In this example, runs with LDA in VASP are made at different settings of biaxial strain in the (100) plane until the strain normal to the plane of Ti3TaSi4 (Pmmm) lies within 0.2 % of 1.4 %. The admissible settings are -2.4, -1.2, +1.2 and +2.4 %, and no values between them are computed.

Starting at -2.4 %, the calculation gives 2.6 %. So far the value is too high. It is known that a crystal that is stretched in a plane usually gets thinner across it. The search therefore moves to -1.2 %, with the result 1.3 %. This agrees with the target of 1.4 % to within the tolerance, which ends the search after two runs.